We want the biaxial strain in the (110) plane that brings the volume per atom of HfTiPb2O6 (P4mm) to 13.969 Å³. A deviation of up to 0.030 Å³ is accepted. The runs use MACE-MPA-0, in MACE. Only a fixed set of settings is allowed: -1.6, -0.8, 0, +0.8 and +1.6 %.

The first run is at -0.8 %. It gives 13.825 Å³. The result so far is too low. Physics gives a guide here: stretching a crystal usually gives it more volume. Following it, we choose +0.8 % and obtain 14.105 Å³. Fit a straight line to the last two points. It meets the target at about +0.02 %. So the next run is at 0 %, the nearest setting, and gives 13.965 Å³. This is within the tolerance, so the search ends.